Search for a prescribed electron affinity among films with (11-20) faces

PW91 calculations in SIESTA, one candidate at a time, are used to find which of 8 films with (11-20) faces reaches an electron affinity of 2.3 eV within 0.1 eV. Geometries come from an earlier relaxation with PBE.

The band gap of each candidate is known from earlier calculations, as listed below.

| candidate | crystal structure | film | band gap (eV) |
|---|---|---|---|
| ScAlN2(11-20) | – | 9 Å, Al at the surface | 0.952 |
| AlInSbAs(11-20) | R3m | 6.5 Å | 0.274 |
| Sc3Al2BN6(11-20) | – | 9 Å, B at the surface | 0.789 |
| ZnSiN2(11-20) | R3m | 7.7 Å | 1.264 |
| SrCaTeS(11-20) | R3m | 6.6 Å | 1.338 |
| Sn4PbTe2S3(11-20) | R3m | 6.5 Å | 0.570 |
| InBPN(11-20) | P3m1 | 8.4 Å | 0.520 |
| Sc3AlN4(11-20) | R-3m | 6.3 Å | 1.146 |

The choice is guided by earlier results for films with (11-20) faces: those with a larger band gap mostly have a smaller electron affinity. First, Sn4PbTe2S3(11-20) is calculated: 3.8 eV. Too high. A larger band gap is needed, so Sc3AlN4(11-20) (band gap 1.146 eV) is calculated, giving 2.4 eV. This is the crystal sought, found after two runs.